We searched for the strain along [100] under uniaxial stress that brought the transverse strain of MgZnGeO4 (Imma) to -0.56 %, within 0.06 %, using PBEsol calculations performed with GPAW 26.7.0. The grid of settings comprised -2, -1, +1 and +2 % only.

The search began at -1 %, where the value was 0.28 %. The value obtained so far was too high. Since a crystal that is stretched in one direction usually shrinks across it, the next run used +1 %, which gave -0.28 %. The straight line through the previous two runs crossed the target at about +2.0 %. At +2 %, the setting nearest to this, the value was -0.56 %. With this result inside the tolerance, the search ended.